Picking one of the sulfur-doped crystals by its change in volume per atom

We want to find, among 10 sulfur-doped crystals, one whose change in volume per atom is 3.323 % to within 0.200 %. Each candidate is calculated in turn with LDA in VASP. Below is the distance to the site's neighbours of every candidate as obtained in earlier calculations.

| candidate | crystal structure | defect | mean distance to neighbours (Å) |
|---|---|---|---|
| Sc2ZrAs2Se2 | Pmmm | S-doped, cell of 28 atoms | 2.576 |
| ScAlInN3 | P3m1 | S-doped, cell of 24 atoms | 2.347 |
| SiGe | P3m1 | S-doped, cell of 24 atoms | 2.472 |
| Mg2SnPCl3 | P4/mmm | S-doped, cell of 28 atoms | 2.740 |
| K2PtBr6 | Fm-3m | S-doped, cell of 36 atoms | 2.278 |
| Hf2SnC | P6_3/mmc | S-doped, cell of 32 atoms | 2.406 |
| GaInSb2 | R3m | S-doped, cell of 28 atoms | 2.566 |
| GaAl3N4 | P3m1 | S-doped, cell of 32 atoms | 2.245 |
| PdTeSe | P3m1 | S-doped, cell of 27 atoms | 2.462 |
| Si5GeN8 | Pm | S-doped, cell of 42 atoms | 2.110 |

For sulfur-doped crystals, earlier results suggest that the distance to the site's neighbours and the change in volume per atom mostly move in opposite directions, so those with a larger distance to the site's neighbours tend to have a smaller change in volume per atom. This guides the choice.

The search begins with S-doped PdTeSe, at −0.672 %.

Below target. The next choice is S-doped Si5GeN8, with a smaller distance to the site's neighbours of 2.110 Å. Its result is 3.282 %.

Since the result agrees with the target value, 3.323 %, within the tolerance, this is the crystal we wanted.